For Zr4Al3C6 (P6_3/mmc), the strain along [11-20] under uniaxial stress giving a density of 5.421 g/cm³, within 0.005 g/cm³, is located through PBEsol calculations in VASP. Runs are possible only at -1, 0, +1 and +2 %.

A first calculation at 0 % yields 5.448 g/cm³. The current value is too high, and stretching a crystal usually lowers its density. The search therefore moves to +1 %. The result there is 5.418 g/cm³. This is close enough to 5.421 g/cm³. The search is complete. Exactly 5.421 g/cm³ corresponds to roughly +0.90 %, by interpolation between the runs.